This entry searches 11 crystals that contain niobium for a maximum zone-centre phonon frequency without LO shift of 647 cm⁻¹ within 20 cm⁻¹. Each candidate is calculated in turn with PBEsol in VASP.

Each candidate with its known mean atomic mass:

| candidate | mean atomic mass (u) |
|---|---|
| TaNbW2 (P4mm) | 160.4 |
| LiNbO3 (R3m) | 29.6 |
| TaNbRu2 (Heusler) | 119.0 |
| NbAlO4 (P2_12_12) | 30.6 |
| Nb2Mo3N5 (P-6m2) | 54.4 |
| K2NbSbO6 (Fm-3m) | 38.9 |
| Nb2AsP (Pmm2) | 72.9 |
| ZrNbN2 (P-6m2) | 53.0 |
| NbZn (P4/mmm) | 79.1 |
| Nb3W (P4/mmm) | 115.6 |
| Nb2W3 (R-3m) | 147.5 |

The candidates are crystals that contain niobium. Earlier results for crystals that contain niobium indicate that a higher mean atomic mass mostly comes with a lower maximum zone-centre phonon frequency without LO shift, and this guides which candidate is tried.

1. The search begins with Nb2Mo3N5, whose maximum zone-centre phonon frequency without LO shift comes out at 607 cm⁻¹.
2. The next candidate, ZrNbN2, has a lower mean atomic mass of 53.0 u and gives 650 cm⁻¹.

This crystal is the one that was looked for. No further candidates are checked.